## Pressure needed for a chosen mean nearest-neighbour distance in ZrRu (CsCl type)

Goal: find the pressure that gives ZrRu (CsCl type) a mean nearest-neighbour distance of 2.7637 Å, to within 0.0040 Å. Each run is an RPBE calculation in ABINIT. The available settings are 0, 5, 10 and 20 GPa. No other settings can be run.

At 0 GPa, the first run gives 2.8504 Å.

So far the result is too high. We know that pressure usually brings the atoms closer together. This points to 5 GPa, which gives 2.8245 Å.

A straight line through the last two runs reaches the target near 16.7 GPa. The closest available setting is 20 GPa, which gives 2.7616 Å.

The value is close enough. The search ends after three runs.